I wanted to find the isotropic strain at which SnO (litharge) has a shortest interatomic distance of 2.255 Å, give or take 0.003 Å, and used PBE+D3(BJ) in the unnamed code to get there. For this I'm restricted to runs at -4.55, -3.61, 0 and +1.18 %.

I started at -3.61 % and got 2.201 Å. The result so far is too low, and stretching the lattice lengthens the bonds. That points to 0 %, and the run there gave 2.241 Å. The straight line through the last two results hits the target around +1.26 %. The closest setting is +1.18 %, and that gives 2.255 Å. That falls inside the tolerance, and the search took three runs in total.